## Determination of the pressure at which ZnCdSe2 (P-4m2) attains a specified band gap

At which pressure does the band gap of ZnCdSe2 (P-4m2) come to 0.77 eV, to within 0.02 eV? This is answered here by PBEsol calculations using FLEUR. Only the settings 0, 2, 4 and 6 GPa can be used for runs.

The search is begun at 0 GPa, where 0.72 eV is found. The first run was made at an extreme of the available settings, and the value obtained was too low. Only the settings on one side therefore remain, and 2 GPa is taken next. It gives 0.80 eV. Although the target of 0.77 eV lies between the results for the adjacent settings 0 GPa and 2 GPa, both results are outside the tolerance, and the search is closed without a match. The closest value, 0.80 eV, is obtained at 2 GPa. Interpolating linearly between the two results gives about 1.2 GPa for the target.